Y2InCu3O6 (C2/m): adjusting pressure to obtain a required minimum direct gap

The minimum direct gap of Y2InCu3O6 (C2/m) is to be brought to 2.00 eV, within 0.01 eV, by adjusting the pressure. All runs use PBEsol in the unnamed plane-wave code. The runs were restricted to 0, 4, 8 and 12 GPa, and no other settings can be evaluated.

At 0 GPa, the initial calculation yields 1.91 eV. An extreme setting was used for the first run, and the resulting value fell short of the target. The remaining settings all lie on one side of it. Of these, 4 GPa came next and gave 2.01 eV. The target is thereby reached within the tolerance, which ends the search after a total of two runs. Interpolation between the calculated points gives about 3.60 GPa for a value of exactly 2.00 eV.